Searching among crystals of space group Cm for a target effective hole mass

Which of 9 crystals of space group Cm has an effective hole mass of 3.4 mₑ, within 0.1 mₑ? To find out, the effective hole mass was calculated for one candidate after another with PBEsol in GPAW. Earlier calculations give the minimum direct gap for every candidate, as shown in the following table.

```
candidate,minimum direct gap (eV)
ZnCd4Te5,0.74
RbKY2Cd2As4,0.76
Al5As4P,1.79
CsNa3Se6,0.80
ZnCd3Te4,0.74
NaLuC4,2.88
Cs3Bi7Se12,0.53
ZnPbS2,1.45
Mg2ZnCdS4,2.04
```

For crystals of space group Cm, earlier results suggest that a larger minimum direct gap usually goes with a larger effective hole mass. This trend helped to decide which candidate to try next.

The search started with CsNa3Se6, giving an effective hole mass of 1.4 mₑ. Since the result is too low, I moved to Mg2ZnCdS4, whose minimum direct gap is larger at 2.04 eV, and this gives 0.5 mₑ. The rule of thumb does not work for Mg2ZnCdS4, whose result moved away from the target. The minimum direct gap is evidently not the whole story, and the search goes on. Since the result is too low, I moved to NaLuC4, whose minimum direct gap is larger at 2.88 eV, and this gives 3.4 mₑ. The result is within the tolerance of the target, which means this is the crystal being looked for. The search took three runs.